We look for the biaxial strain in the (110) plane that brings the volume per atom of CaMgPt6O8 (Pm-3) to 12.47 Å³, to within 0.01 Å³, calculating with PBE in VASP 6.6.1. The settings available for the runs were 0, +1, +2 and +3 %, and no others.

Starting with +1 %, we get 12.40 Å³.

The value so far is too low. Since stretching a crystal usually gives it more volume, the next setting should lie on the side that corrects this, so we try +2 %, which gives 12.48 Å³.

With this result inside the tolerance, we can stop the search.